This search covers 13 crystals that contain magnesium and looks for a band gap of 1.1 eV within 0.2 eV, using WC as implemented in SIESTA for one candidate after another. The crystal structures were relaxed beforehand with PBEsol, not with the method used for these values.

The table below lists the mean atomic mass of each candidate, which is already known.

```json
[
  {"candidate": "Mg6AgAu", "structure": "P4/mmm", "mean atomic mass (u)": 56.33},
  {"candidate": "Mg4ZrTiO8", "structure": "C2/m", "mean atomic mass (u)": 26.02},
  {"candidate": "Li4Mg2SiSn", "structure": "Cmm2", "mean atomic mass (u)": 27.90},
  {"candidate": "Mg3B2O6", "structure": "Pnnm", "mean atomic mass (u)": 17.32},
  {"candidate": "MgSiAs2", "structure": "I-42d", "mean atomic mass (u)": 50.56},
  {"candidate": "MgCdB4H16", "structure": "Cmm2", "mean atomic mass (u)": 8.91},
  {"candidate": "MgAl2O4", "structure": "spinel", "mean atomic mass (u)": 20.32},
  {"candidate": "Mg2SiO4", "structure": "spinel", "mean atomic mass (u)": 20.10},
  {"candidate": "MgHfAl2O6", "structure": "I-42m", "mean atomic mass (u)": 35.28},
  {"candidate": "Mg3Br4F2", "structure": "I4/mmm", "mean atomic mass (u)": 47.84},
  {"candidate": "Mg6CuAu", "structure": "P4/mmm", "mean atomic mass (u)": 50.79},
  {"candidate": "Mg2PI", "structure": "R3m", "mean atomic mass (u)": 51.62},
  {"candidate": "Mg2GeSnO6", "structure": "Cm", "mean atomic mass (u)": 33.59}
]
```

For crystals that contain magnesium, earlier results show a band gap that is mostly smaller where the mean atomic mass is higher. We let this guide which candidate to try. We begin with Mg2SiO4 and obtain 4.8 eV. Above target, so we go to Mg3Br4F2, whose mean atomic mass is higher at 47.84 u. Result: 3.4 eV. To bring the value down we choose a higher mean atomic mass: Mg6AgAu has 56.33 u and gives 0.0 eV. A linear estimate from the last two results points to a mean atomic mass of about 53.58 u. The closest remaining candidate is Mg2PI, at 51.62 u. It gives 1.1 eV. That is close enough to 1.1 eV, and this crystal is the one we were after.